We look for the biaxial strain in the (001) plane at which Al2InN3 (Cmc2_1) has a density of 4.84 g/cm³. A deviation of up to 0.02 g/cm³ is accepted. The calculations use PBE in VASP. Runs can be carried out at -1.5, 0, +1.5 and +3 % and at no other settings.

The first run is at 0 %. It gives 4.80 g/cm³.

The last value was too low. It is known that stretching a crystal usually lowers its density. We therefore try -1.5 %. With this setting the result is 4.90 g/cm³.

No available setting meets the target. The results for -1.5 % and 0 % lie on either side of 4.84 g/cm³. Both miss the tolerance. The closest is 0 %, which gives 4.80 g/cm³. Straight-line interpolation puts the target at about -0.6 %.